Log: screening lead vacancies by defect formation energy

Using MACE-MPA-0 in MACE 0.3.16, I compute the defect formation energy of one candidate after another among 10 lead vacancies until one is at 6.99 eV to within 0.10 eV. Listing the outward shift of the neighbours of each candidate, taken from calculations done before:

| candidate | crystal structure | defect | mean outward shift of neighbours (Å) |
|---|---|---|---|
| TiSnPb2O6 | I4mm | Pb vacancy, cell of 29 atoms | 0.07 |
| ScTaPb2O6 | Amm2 | Pb vacancy, cell of 29 atoms | 0.23 |
| Sr3PbO | Pm-3m | Pb vacancy, cell of 39 atoms | 0.09 |
| BaPbO3 | Imma | Pb vacancy, cell of 29 atoms | 0.18 |
| Pb4TeSeS2 | R3m | Pb vacancy (next to 6 S), cell of 31 atoms | 0.14 |
| PbS | rock salt | Pb vacancy, cell of 31 atoms | 0.07 |
| Au4PbBi | F-43m | Pb vacancy, cell of 23 atoms | -0.06 |
| Si2Pb3C | I-4m2 | Pb vacancy (next to 4 Si), cell of 29 atoms | -1.16 |
| Si6SnPb | R3m | Pb vacancy, cell of 31 atoms | -0.58 |
| SiPbC2 | P3m1 | Pb vacancy (site 1 of 2), cell of 31 atoms | -1.50 |

I go by a trend among lead vacancies: a larger outward shift of the neighbours usually comes with a higher defect formation energy.

The first candidate is the Pb vacancy in PbS, and its defect formation energy comes out as 0.78 eV. That is too low, so next is a crystal with a larger outward shift of the neighbours: the Pb vacancy in BaPbO3, at 0.18 Å. It gives 7.01 eV. This is within tolerance, so the search ends here after two runs.